The aim here is a volume per atom of 9.63 Å³ for ScTi3C4 (Cmmm), accurate to 0.04 Å³, and the setting to vary is the biaxial strain in the (010) plane. All runs use GFN1-xTB in tblite. The calculations are limited to a fixed set of settings, namely -3, -1.5, 0, +1.5 and +3 %, and no values in between are available.

The first calculation is done at 0 %. It gives 10.03 Å³. The value so far is too high. Since stretching a crystal usually gives it more volume, the next setting should lie on the side this indicates, and so we take -1.5 %, which gives 9.83 Å³. A straight line through the last two runs reaches the target at about -3.0 %. The nearest available setting is -3 %, and it gives 9.64 Å³. This result is within the tolerance, so the search is finished.